We want the biaxial strain in the (001) plane at which InCuAgAu (Pmm2) has a volume per atom of 17.331 Å³, to within 0.010 Å³. To find it we run PET-MAD-S 1.6 in UPET at several settings. Runs are possible only at -1.6, -0.8, 0, +0.8 and +1.6 %.

A first calculation at -0.8 % yields 17.124 Å³.

The value so far is too low. Since stretching a crystal usually gives it more volume, the next setting to try is +0.8 %, which gives 17.245 Å³.

A linear estimate from the last two runs points to about +1.94 %. We run at the closest available setting, +1.6 %, and get 17.329 Å³.

The result lies within the tolerance, and we stop the search at this point.

Below is the full list of runs, in the same order as they were made.

| strain (%) | volume per atom (Å³) |
|---|---|
| -0.8 | 17.124 |
| 0.8 | 17.245 |
| 1.6 | 17.329 |